Which pressure brings the maximum zone-centre phonon frequency without LO shift of Pt3Sn (Cu3Au type) to 173.1 cm⁻¹, within 1.0 cm⁻¹? r2SCAN calculations in GPAW are made at several settings to find out. The available settings are limited to 0, 2.5, 5 and 7.5 GPa.

A first calculation at 5 GPa yields 181.1 cm⁻¹. The value is above the target. To find the direction, a second run is made at 2.5 GPa, giving 176.0 cm⁻¹. By a straight line through the two latest values, the target lies at about 1.1 GPa. At 0 GPa, the nearest setting, the result is 170.6 cm⁻¹. No available setting meets the target of 173.1 cm⁻¹. The results for the neighbouring settings 0 GPa and 2.5 GPa bracket it, but both lie outside the tolerance. 0 GPa comes closest, at 170.6 cm⁻¹. A straight line between the two results crosses the target near 1.2 GPa.